The question addressed here is what biaxial strain in the (001) plane gives Hf2SiGeO8 (I-4) a band gap of 4.95 eV, allowing a deviation of 0.01 eV. It is answered by calculations with SCAN in VASP. Before these calculations, all structures were relaxed with r2SCAN. Results can be obtained at 0, +0.5, +1 and +1.5 %, but not at intermediate or further settings.

At +0.5 %, the initial calculation yields 5.06 eV.

This is above the target. Since a single run does not show which direction to take, a second run is made at +1.5 %, giving 4.95 eV.

This agrees with the target of 4.95 eV within the tolerance, and the search ends after two runs.